**Looking through films that contain silicon to match a required minimum direct gap**

The task was to find which of 10 films that contain silicon had a minimum direct gap of 2.934 eV, within 0.200 eV. The minimum direct gap was calculated with PBEsol in the unnamed plane-wave code for one candidate at a time.

The following table gives the mean nearest-neighbour distance of the candidates, which had been calculated earlier.

```
candidate	crystal structure	film	mean nearest-neighbour distance (Å)
CaLi2SiO4(100)	I-42m	5.0 Å	1.7742
SiGeN2O(001)	P2_1	9.6 Å	1.7002
SrCu2SiS4(100)	I-42m	12.3 Å	2.2726
ZnSiO3(11-20)	R-3	9.5 Å	1.7725
Si4Ge3SnC2(010)	Cm	3.6 Å	1.9897
Cs2SiF6(110)	Fm-3m	9.4 Å	2.0057
K2SiF6(110)	Fm-3m	8.6 Å	1.9382
MgSiN2(11-20)	P3m1	6.2 Å	1.7629
Ag2HgSiTe4(100)	I-42m	9.4 Å	2.5945
Rb2SiI5Br(100)	I4mm	11.8 Å	2.8359
```

Earlier results for films that contain silicon showed that those with a larger mean nearest-neighbour distance mostly had a smaller minimum direct gap, and this was used to guide the choice of candidates.

1. The first candidate was Si4Ge3SnC2(010), with a calculated minimum direct gap of 0.873 eV.
2. Because the result was too low, the search turned to a smaller mean nearest-neighbour distance. SiGeN2O(001), with a mean nearest-neighbour distance of 1.7002 Å, gave 2.941 eV.

This crystal was therefore the one sought, found after two runs.